Which of 11 crystals of space group P4/mmm that contain molybdenum has a density of states near the Fermi level of 0.86 states/eV per atom, within 0.03 states/eV per atom? The density of states near the Fermi level is calculated with LDA in VASP, one candidate at a time.

The mean atomic mass of each candidate is already known and is listed below.

| candidate | mean atomic mass (u) |
|---|---|
| Ta5Mo3 | 149.1 |
| NbCo6Mo | 67.8 |
| Li5MoAs2N | 32.7 |
| Sr2CrMoO6 | 41.9 |
| VMoC2 | 42.7 |
| Sr2NbMoO6 | 46.0 |
| ReMoO6 | 47.3 |
| Sr2VMoO6 | 41.8 |
| TiMo3 | 83.9 |
| AlCo6Mo | 59.6 |
| PtMo | 145.5 |

Earlier results hold a useful trend for crystals of space group P4/mmm that contain molybdenum. Their densities of states near the Fermi level mostly rise with their mean atomic masses, so a higher mean atomic mass points to a higher density of states near the Fermi level, and this guides the choice.

For the first candidate, Sr2VMoO6, the result is 0.35 states/eV per atom.

Too low, so we move to a higher mean atomic mass. For TiMo3, with 83.9 u, the result is 0.66 states/eV per atom.

Below the target: the next choice is PtMo, with a higher mean atomic mass of 145.5 u, giving 0.87 states/eV per atom.

PtMo reaches the target, at 0.87 states/eV per atom, after three runs in total.